Calculations with rev-vdW-DF2 in CP2K 2026.2 were used to find the strain along [11-20] under uniaxial stress at which BN (P6_3/mmc) has a minimum direct gap of 3.63 eV, within 0.01 eV. Calculations are restricted to the settings -3, -2, -1 and 0 %, and no others can be run.

At −1 %, the first run gave 3.57 eV.

Too low a value was obtained, and one run does not show which way to go. A second run at 0 % gave 3.55 eV.

The step took the value further from the target, so −2 %, on the opposite side, was tried next. It gave 3.60 eV.

A linear estimate from the last two runs puts the target at about −3.2 %, so the nearest setting available, −3 %, was used next. It gave 3.63 eV.

The tolerance is met by this value, so the search was concluded.